Here the search runs over crystals, not settings: 13 crystals that contain molybdenum, each calculated in turn with LDA in VASP, until one has an effective electron mass of 0.684 mₑ within 0.008 mₑ. Before these calculations, the structures had been relaxed with a different method, PBE+D3(BJ). Here is the band gap of each candidate, as found in earlier calculations.

```
candidate  structure  band gap (eV)
MoTeSe           R3m          0.528
Ta2WMoO11        R3m          2.611
W3MoO8          Imm2          0.689
MoSe2            R3m          0.675
WMoSe2S2       P-6m2          0.751
Mo2Se3S         P3m1          0.600
W3MoS6O2          Cm          0.756
W3MoS2O6          Cm          0.814
W3MoS4O4          Cm          0.733
WMoO4          P-6m2          0.429
Mo2SeS3        P-3m1          0.486
WMoSeS3         P3m1          0.721
Nb2Mo2O11       R-3m          2.133
```

For crystals that contain molybdenum, earlier results suggest that the effective electron mass is mostly larger when the band gap is larger. We let this guide the search.

The calculation for WMoSe2S2, the first candidate, gives 0.479 mₑ.

Too low. We pick a crystal with a larger band gap, Ta2WMoO11 (2.611 eV), and get 0.679 mₑ.

That matches 0.684 mₑ closely enough, and we have found our crystal.